Locating a crystal with a given formation energy among crystals that contain ruthenium

Among 11 crystals that contain ruthenium, the one with a formation energy of -0.4043 eV/atom, within 0.0600 eV/atom, is sought. The formation energy is calculated for one candidate at a time, with PBEsol in VASP. Earlier work provides mean nearest-neighbour distance for each candidate, as listed in the following table.

```
candidate     structure  mean nearest-neighbour distance (Å)
CrRu2Si         Heusler                                2.536
TiAlRu2          P4/mmm                                2.605
Ru2SiGe            R-3m                                2.516
PtRu3              Pmm2                                2.650
RuWO5              Amm2                                1.880
AlCoNiRu          I-4m2                                2.552
PdRuSi            P-62m                                2.403
Al4Co2RhRu         Pmm2                                2.477
SrCaTiRuO6         Pmmm                                2.081
Co2NiRu2Si10         Cm                                2.312
TaRu             P4/mmm                                2.728
```

Earlier results for crystals that contain ruthenium show that those with a larger mean nearest-neighbour distance mostly have a higher formation energy. This is used to guide the choice.

1. The search begins with Ru2SiGe. It gives -0.4949 eV/atom.
2. This is too low. So a crystal with a larger mean nearest-neighbour distance is taken next: AlCoNiRu, with 2.552 Å. It gives -0.1712 eV/atom.
3. This is too high. So a crystal with a smaller mean nearest-neighbour distance is taken next: CrRu2Si, with 2.536 Å. It gives -0.4122 eV/atom.

With CrRu2Si, the target is reached: -0.4122 eV/atom. The search is complete after three runs.